The question is which of 14 crystals that contain indium has a bulk modulus of 134.2 GPa, within 4.0 GPa. I calculated the bulk modulus for one candidate at a time, with SevenNet-0 in SevenNet 0.13.0. Earlier calculations give the volume per atom of each candidate. Here they are:

```
candidate	volume per atom (Å³)
AlInO3 (R-3)	10.884
In4SbP3 (Amm2)	28.852
AlInCdO4 (Imma)	12.577
Ga2In2SbP3 (Pm)	25.338
In3SbAs2 (Cm)	31.824
MgZnIn4S8 (F-43m)	22.586
Al3InSb2P2 (R3m)	26.836
La3In4BiO12 (Pm)	14.441
Al3In3SbAs3P2 (P31m)	26.297
In2Co3Bi2 (C2/m)	19.232
Ga3InSb2As2 (Pm)	28.320
GaIn5As2N4 (P31m)	19.013
GaInAs2 (I-42d)	26.593
Al2In3AsP4 (Cm)	24.487
```

I went by a trend seen in earlier results for crystals that contain indium. Those with a larger volume per atom mostly have a lower bulk modulus.

The search began with Ga3InSb2As2. That gives 42.2 GPa. That is too low. So the next candidate has a smaller volume per atom: La3In4BiO12, at 14.441 Å³. It gives 133.8 GPa. So this is the crystal that meets 134.2 GPa.